**Which biaxial strain in the (0001) plane gives Ti2CS (P6_3/mmc) the phonon-limited resistivity at 300 K we want**

So for Ti2CS (P6_3/mmc), we're looking for the biaxial strain in the (0001) plane where the phonon-limited resistivity at 300 K comes out at 17.6 μΩ cm, within 0.3 μΩ cm. The runs are PBEsol, done in the unnamed plane-wave code. Runs are possible at -2, -1, 0, +1 and +2 %. That's the full list.

The first run is at 0 %, and it gives 14.8 μΩ cm.

We're below the target. Which way to move? One run can't say. So we try +1 %, and get 16.0 μΩ cm.

Put a straight line through those two points. The target sits at roughly +2.3 %. We run +2 %, the nearest setting, and get 17.7 μΩ cm.

That is close enough to 17.6 μΩ cm. The search is done after three runs.